Target: a mean nearest-neighbour distance of 2.459 Å ± 0.001 Å for Hf2TiS6 (C2/m). Parameter varied: biaxial strain in the (001) plane. Method: r2SCAN+D3(BJ), VASP. Calculations can be carried out at the following settings only: -2, -1, 0, +1 and +2 %.

At 0 % the first result is 2.474 Å. At this stage the result is too high, and stretching a crystal usually moves its atoms apart. Setting -2 % is therefore run next. It gives 2.459 Å. At -2 %, with 2.459 Å, the target is met. The search took two runs.